This search looks for the biaxial strain in the (001) plane that gives AlNi (CsCl type) an in-plane stress of -1.13 GPa, allowing 0.20 GPa. All runs are done in UPET 0.3.1 with PET-OMat-S. Runs are possible only at the following settings: -1.5, -0.75, +0.75 and +1.5 %.

The first run, at +0.75 %, gives 1.25 GPa. The current value is too high. Since more stretching needs more tensile stress, the next run moves to -0.75 %, which gives -1.18 GPa. The result matches -1.13 GPa within the tolerance. The search ends here. Interpolated between the calculated points, exactly -1.13 GPa lies at about -0.719 %.